Biaxial strain in the (010) plane as a control on the minimum direct gap of WMo3Te8 (Pmm2)

We sought the biaxial strain in the (010) plane at which the minimum direct gap of WMo3Te8 (Pmm2) reached 0.71 eV to within 0.01 eV, using LDA calculations in GPAW 26.7.0. The structures had been relaxed beforehand with rev-vdW-DF2. The search was limited to the settings for which runs were possible, namely -1.6, -0.8, 0, +0.8 and +1.6 %.

We started at 0 %, which gave 0.79 eV. The value was above the target, and the direction was not yet known, so we tried -1.6 % next. This gave 0.71 eV. The value was within the tolerance, which ended the search.